Search for the biaxial strain in the (001) plane that brings the density of YTaO4 (P2_1) to 7.74 g/cm³, within 0.01 g/cm³. The values are calculated with PBEsol in VASP 6.6.1. The calculations can be done at 0, +0.8, +1.6 and +2.4 % and at no other setting.

The search begins at 0 %, with a result of 7.88 g/cm³.
Because stretching a crystal usually lowers its density and the current value is too high, the next setting to try is +1.6 %. This yields 7.74 g/cm³.
The tolerance is met. The search stops here.